Volume per atom of WSi2 (I4/mmm) as a function of strain along [001] under uniaxial stress

The target is a volume per atom of 13.73 Å³ for WSi2 (I4/mmm), to within 0.01 Å³. The setting varied is strain along [001] under uniaxial stress, and each run uses SevenNet-0 in SevenNet 0.13.0. Calculations are available only at the following settings: -1.5, 0, +1.5 and +3 %.

Starting at +3 % yields 13.76 Å³.

So far the result is too high, and stretching a crystal usually gives it more volume. The search therefore moves to +1.5 %, which gives 13.73 Å³.

That result meets the target of 13.73 Å³ within the tolerance, so no further runs are needed.